The pressure is sought at which the minimum direct gap of NaCoO2 (R-3m) comes to 0.93 eV, to within 0.01 eV. Runs use LDA (VWN) with FLEUR. Structures used here come from an earlier relaxation with PBE. Calculations are available only at 0, 5, 10, 15 and 20 GPa.

A first calculation at 0 GPa yields 0.76 eV. A value below the target at the end of the range leaves only one direction open. The run with 5 GPa comes next and gives 0.81 eV. A straight line through the last two runs reaches the target at about 17.0 GPa. The nearest available setting, 15 GPa, gives 0.90 eV. By linear estimate from the last two runs, the target lies near 18.3 GPa. The run at 20 GPa, the closest setting available, gives 0.93 eV. With this run the target of 0.93 eV is reached within the tolerance, after four runs in all.